Which of 16 crystals that contain chlorine has a Young's modulus of 25.4 GPa, within 0.9 GPa? The Young's modulus is calculated with PET-OMAD-S in UPET, one candidate at a time. Earlier calculations have already determined the mean nearest-neighbour distance of each candidate. These values are listed here.

| candidate | mean nearest-neighbour distance (Å) |
|---|---|
| SrCl2 (fluorite) | 2.991 |
| Cs2SnPbBrCl5 (P4/mmm) | 3.012 |
| Cs2AuPCl6 (P4/mmm) | 2.652 |
| K4I3Cl (Pm-3m) | 3.429 |
| PbCl2 (fluorite) | 2.999 |
| Cs2Cu2Br3Cl3 (Fmm2) | 2.529 |
| K4PCl (R-3m) | 3.172 |
| K6ICl5 (Cmmm) | 3.121 |
| Cd2PCl (R3m) | 2.523 |
| Cs2InAgBr3Cl3 (Cmmm) | 2.790 |
| PbCl2 (Pnma) | 2.853 |
| CsPbICl2 (P4/mmm) | 3.111 |
| CsCuICl (P4/mmm) | 2.929 |
| Pt2NCl (P-4m2) | 2.123 |
| RbK3Cl4 (Pm-3m) | 3.165 |
| AgCl (rock salt) | 2.723 |

For crystals that contain chlorine, earlier results suggest that a larger mean nearest-neighbour distance usually comes with a lower Young's modulus, so the choice follows that trend.

1. For Cs2InAgBr3Cl3, chosen first, the result is 27.2 GPa.
2. The result is above the target. The next candidate should have a larger mean nearest-neighbour distance, and CsCuICl (mean nearest-neighbour distance 2.929 Å) gives 17.5 GPa.
3. Joining the last two results by a straight line gives a mean nearest-neighbour distance of about 2.816 Å for the target. Among those left, PbCl2 (Pnma) is closest, at 2.853 Å, and it gives 25.1 GPa.

The search ends here after three runs: this crystal meets the target.